At which biaxial strain in the (010) plane does the effective hole mass of K4BrCl3 (Pmmm) reach 0.95 mₑ, within 0.01 mₑ? Calculations with LDA in CP2K can answer this. Runs were possible at a fixed set of settings only. These were -2.4, -1.2, 0, +1.2 and +2.4 %.

We start at 0 %. The result is 0.92 mₑ. This falls short of the target. A single run cannot show the trend, so we test -1.2 %. It gives 0.90 mₑ. That step went the wrong way. So we try +1.2 %, on the other side. It gives 0.95 mₑ. That is within the tolerance, and the search ends.

All of these runs are collected in the table below. They appear in the order they were made.

```
strain (%)  hole mass (mₑ)
0                     0.92
-1.2                  0.90
1.2                   0.95
```